Task: determine the biaxial strain in the (0001) plane for which the effective hole mass of GeC (P6_3mc) equals 0.386 mₑ to within 0.004 mₑ, using PBEsol calculations in Quantum ESPRESSO. Only -2, -1, 0, +1 and +2 % may be used as settings for the runs.

Starting at 0 %, the calculation gives 0.458 mₑ.

Too high, but the direction cannot be judged from one point. A second run at +1 % gives 0.399 mₑ.

Continuing in the same direction, at +2 % the result is 0.384 mₑ.

This is within the tolerance of the target, so the search ends here.

By interpolation, the setting for exactly 0.386 mₑ is about +1.87 %.